Target elastic constant C44: a search among crystals of four elements

The question is which of 10 crystals of four elements has an elastic constant C44 of 15.7 GPa, within 3.0 GPa. We calculate the elastic constant C44 one candidate at a time with PET-OMAD-S in UPET.

We already have the volume per atom of every candidate from earlier calculations. The table sums it up.

| candidate | volume per atom (Å³) |
|---|---|
| KSn2PCl6 (P4/mmm) | 29.69 |
| AlHgBiTe4 (I-4) | 33.89 |
| Na4HgRh2Si (R3m) | 17.78 |
| AlIn2SbAs2 (P3m1) | 28.32 |
| RbAu3IN (P3m1) | 28.92 |
| Ga2BSbAs2 (P3m1) | 21.04 |
| Li2TaPO6 (P4/m) | 9.49 |
| MgSnB2O6 (R-3) | 9.62 |
| Ti4HgPbC2 (P-6m2) | 14.78 |
| GaIn3As2N2 (P-4m2) | 19.96 |

For crystals of four elements, earlier results point to a trend: as the volume per atom goes up, the elastic constant C44 mostly goes down. So a larger volume per atom suggests a lower elastic constant C44, and we pick accordingly.

We start with Ga2BSbAs2. Its elastic constant C44 is 37.3 GPa. Since the value is too high, we try AlIn2SbAs2, which has a larger volume per atom of 28.32 Å³. Result: 22.1 GPa. The straight line through the two most recent results hits the target at about 31.39 Å³ in volume per atom. Nearest remaining is KSn2PCl6, at 29.69 Å³, giving 2.2 GPa. Below target, so on to RbAu3IN, where the volume per atom is smaller (28.92 Å³). It gives 9.7 GPa. Closing note on this search. The results so far, read together with the guiding rule, put the volume per atom of the wanted crystal between 28.32 Å³ and 28.92 Å³. Among the candidates not yet tried, none has a volume per atom in that range. Nearest so far: 9.7 GPa, for RbAu3IN.